Finding the biaxial strain in the (001) plane at which TiSi (Cmmm) has a given mean nearest-neighbour distance

We want the mean nearest-neighbour distance of TiSi (Cmmm) to be 2.6242 Å, within 0.0009 Å. The question is which biaxial strain in the (001) plane gives this. Calculations with PET-OMAD-S in UPET answer it. The runs can be done at -4.5, -3, -1.5 and 0 %. No other settings are possible.

First, a run at 0 %. This gives 2.6280 Å. The value so far is too high. We know that stretching a crystal usually moves its atoms apart. So the next setting is -3 %, on the side this points to. It gives 2.6242 Å. The target of 2.6242 Å is reached within the tolerance. The search ends after two runs.